At which share of Al replaced by Ga does the formation energy of Al3InO6 (R3) come to -2.8178 eV/atom, within 0.0400 eV/atom? Calculations with MACE-MPA-0+D3(BJ) in MACE give the answer. Calculations are available only at the following settings: 0, 33.3, 66.7 and 100 %.

At 100 %, the first run gives -1.9908 eV/atom.

With the first run at the edge of the range and its value too high, there is just one direction left. We continue with 66.7 % and obtain -2.2747 eV/atom.

The last two runs, joined by a straight line, point to about 3 %. The nearest available setting is 0 %. It gives -2.8434 eV/atom.

With this result the target of -2.8178 eV/atom is met, and the search ends.